The aim is to find the biaxial strain in the (001) plane at which the volume per atom of Nb6As5P (C2) reaches 17.29 Å³, within 0.05 Å³. This is determined by calculations with PET-OMAD-S in UPET 0.3.1. Runs can be carried out at 0, +1, +2 and +3 % only.

Starting at 0 %, the value obtained is 16.94 Å³. The present value is too low. As stretching a crystal usually gives it more volume, the appropriate next setting is +1 %. The calculation at this setting gives 17.19 Å³.

The last step went in the right direction but not far enough, so the next run is made further on, at +3 %. It gives 17.72 Å³. As the values at +1 % and +3 % lie on either side of the target, +2 % is taken as the next setting, with the result 17.45 Å³. The target of 17.29 Å³ lies between the results for +1 % and +2 %, which are neighbouring settings, but neither result is within the tolerance. The closer of the two is +1 %, with 17.19 Å³. Linear interpolation between the two results places the target at about +1.4 %.